# Searching crystals that contain magnesium for a given minimum direct gap

The aim is to find, among 8 crystals that contain magnesium, one with a minimum direct gap of 1.497 eV, within 0.100 eV. Candidates are calculated one by one with LDA in CP2K 2026.2. Before these calculations, each structure was relaxed with PBEsol. Candidates with their known mean atomic mass:

| candidate | structure | mean atomic mass (u) |
|---|---|---|
| MgSnAs2 | I-42d | 73 |
| MgZnO2 | Pmn2_1 | 30 |
| MgZn2O3 | Cm | 34 |
| MgSiN2 | Pna2_1 | 20 |
| MgVBiO5 | P2_1/c | 46 |
| MgO | wurtzite | 20 |
| MgGe2PbN4 | Cm | 54 |
| MgZnCdO3 | Cm | 42 |

Among crystals that contain magnesium, a higher mean atomic mass has mostly gone with a smaller minimum direct gap in earlier results. The choice follows this trend.

1. MgVBiO5 comes first. Its minimum direct gap is 3.030 eV.
2. The result exceeds the target, so a crystal with a higher mean atomic mass follows. MgSnAs2, with 73 u, gives 0.457 eV.
3. Since the value is too low, MgGe2PbN4 is tried next for its lower mean atomic mass of 54 u. It gives 1.155 eV.

The search for 1.497 eV ends without a match. Results so far and the search rule point to a mean atomic mass between 46 u and 54 u. None of the remaining candidates lies there. Of all three runs, the one for MgGe2PbN4 came closest, at 1.155 eV.